Here is a search problem. For PbF2 (fluorite), at which biaxial strain in the (110) plane does the density come to 8.081 g/cm³ within 0.010 g/cm³? The runs use PBEsol in Quantum ESPRESSO 7.5. The available settings are limited to -1.6, -0.8, 0, +0.8 and +1.6 %.

We start at +1.6 %. The result is 7.855 g/cm³. The current value is too low, and stretching a crystal usually lowers its density. Both together point to +0.8 % as the next setting. Running it gives 7.909 g/cm³. The last two runs define a straight line that meets the target at around -1.75 %. At -1.6 %, the closest setting, we get 8.080 g/cm³. This is within the tolerance, so the search ends here.